### The biaxial strain in the (001) plane at which Si3Ge3N8 (Pm) reaches a target minimum direct gap

At which biaxial strain in the (001) plane does the minimum direct gap of Si3Ge3N8 (Pm) come to 3.401 eV, within 0.006 eV? Calculations with PBEsol in CP2K are used to answer this. Calculations are available only at the following settings: -3, -2, -1 and 0 %.

The first run, at -3 %, gives 3.412 eV.

With the first value too high at an end of the available range, all remaining settings lie on one side of it. Next comes -2 %, at which the result is 3.398 eV.

As this falls within the tolerance, the search is complete.

Between the runs, interpolation puts exactly 3.401 eV at about -2.21 %.